### Ba3HfTi2O9 (Amm2): choosing the biaxial strain in the (010) plane to reach a given density

I searched for the biaxial strain in the (010) plane at which the calculated density of Ba3HfTi2O9 (Amm2) equals 6.67 g/cm³ within 0.01 g/cm³. All runs used PET-OMat-S in UPET. Only a fixed set of settings could be run, namely -2.25, -1.5, -0.75 and 0 %.

The first run, at 0 %, gave 6.53 g/cm³.

The last result was too low, and because stretching a crystal usually lowers its density, the following run used -1.5 %. It returned 6.67 g/cm³. This falls within the tolerance, and the search was complete.